For Ni3Sn2S2 (R-3m), we search for the pressure that brings the mean nearest-neighbour distance to 2.3068 Å, allowing a deviation of 0.0010 Å. All runs use PBEsol in VASP. Only the following settings are available for runs: 0, 2.5, 5 and 7.5 GPa.

At 0 GPa, the starting point, the result is 2.3152 Å.

Our current result is too high. We know that pressure usually brings the atoms closer together, and this tells us to move to 5 GPa. There the value is 2.2982 Å.

A straight line through the last two runs reaches the target at about 2.5 GPa. The nearest available setting is 2.5 GPa, which gives 2.3063 Å.

Since this is within the tolerance, the search is finished after three runs.